The formation energy of crystals that contain cadmium and the search for a target value

This part of the report searches 12 crystals that contain cadmium for one with a formation energy of -1.231 eV/atom, within 0.100 eV/atom, and the formation energy of each candidate is calculated in turn with LDA in SIESTA 5.4.2.

For each candidate, the mean atomic mass is already known, as shown in the table below.

| candidate | structure | mean atomic mass (u) |
|---|---|---|
| Cd4As2S | P3m1 | 90.2 |
| ZnCdSe2O6 | P2_1/c | 43.2 |
| ZnCd3S4 | Cm | 66.4 |
| Zn3CdTe4 | P-43m | 102.4 |
| ScCd4 | I4/m | 98.9 |
| MgCdHgSe3 | P3m1 | 95.7 |
| HfCdO3 | R-3 | 67.8 |
| SrCdF4 | R-3m | 46.0 |
| MgCd2TeSe2 | Cmc2_1 | 89.1 |
| Zn3CdCl8 | R-3m | 49.3 |
| ZnCd3Pt3Sn | Pmm2 | 138.3 |
| CdHgTeSe | P3m1 | 129.9 |

Among crystals that contain cadmium, previous results suggest that when the mean atomic mass is higher, the formation energy is mostly higher too, so this relation was used to select candidates.

The first calculation was done for ZnCd3S4, and the result is -0.740 eV/atom. The result is too high, which points to a lower mean atomic mass. The next candidate is therefore SrCdF4, with a mean atomic mass of 46.0 u, and it gives -3.368 eV/atom. The result is too low, which points to a higher mean atomic mass. The next candidate is therefore Zn3CdCl8, with a mean atomic mass of 49.3 u, and it gives -1.319 eV/atom. That is within the tolerance, which identifies this crystal as the one being searched for.